## Screening crystals that contain phosphorus for a crystal with a given minimum direct gap

The aim is to find which of 11 crystals that contain phosphorus has a minimum direct gap of 0.337 eV within 0.070 eV. Calculations with mBEEF in VASP 6.6.1 treat the candidates one after the other. Earlier calculations give the following values of volume per atom for the candidates.

```json
[
  {"candidate": "ScPdP (half-Heusler)", "volume per atom (Å³)": 17.79},
  {"candidate": "CaSiAsP (I2_12_12_1)", "volume per atom (Å³)": 23.19},
  {"candidate": "Al2GaSbP2 (Imm2)", "volume per atom (Å³)": 23.05},
  {"candidate": "Al2GaP2N (Imm2)", "volume per atom (Å³)": 16.70},
  {"candidate": "ZnAlPS (R3m)", "volume per atom (Å³)": 20.17},
  {"candidate": "Al2GaAsP2 (Imm2)", "volume per atom (Å³)": 21.24},
  {"candidate": "BP (zinc blende)", "volume per atom (Å³)": 11.51},
  {"candidate": "BP (wurtzite)", "volume per atom (Å³)": 11.51},
  {"candidate": "Al2GaP3 (I-4m2)", "volume per atom (Å³)": 20.40},
  {"candidate": "GaAlP2 (R3m)", "volume per atom (Å³)": 20.42},
  {"candidate": "Ga4Sb3P (P-43m)", "volume per atom (Å³)": 26.38}
]
```

The choice of candidates follows a trend seen in earlier results for crystals that contain phosphorus. In these, a larger volume per atom usually comes with a smaller minimum direct gap.

1. Our first calculation, for ScPdP, gives 1.241 eV.
2. Since the result is too high, the next candidate has a larger volume per atom. Al2GaAsP2 (21.24 Å³) gives 2.117 eV.
3. Contrary to the rule of thumb, Al2GaAsP2 takes the value further from the target. The volume per atom evidently does not decide the outcome alone, and the search goes on. A larger volume per atom should lower the result, so we calculate CaSiAsP, with 23.19 Å³, and find 2.052 eV.
4. To bring the value down, we move to Ga4Sb3P, which has a larger volume per atom (26.38 Å³). Its result is 0.368 eV.

The crystal thus meets the target of 0.337 eV, and no further candidate is needed.